# Target density of SiSn (P-6m2) and the biaxial strain in the (0001) plane that yields it

This section determines the biaxial strain in the (0001) plane that gives SiSn (P-6m2) a density of 4.358 g/cm³, within 0.008 g/cm³, from MS2 calculations in GPAW. The available settings are limited to 0, +0.75, +1.5 and +2.25 %.

The search begins at 0 %, which gives 4.523 g/cm³. So far the result is too high. From physics, stretching a crystal usually lowers its density. This points to +1.5 %, and the run gives 4.413 g/cm³. The last two runs define a straight line that meets the target at about +2.25 %. We therefore calculate at +2.25 %, the nearest option, which gives 4.358 g/cm³. This value is within the tolerance, which ends the search.

All runs from the procedure above appear in the following table in the order we carried them out.

| strain (%) | density (g/cm³) |
|---|---|
| 0 | 4.523 |
| 1.5 | 4.413 |
| 2.25 | 4.358 |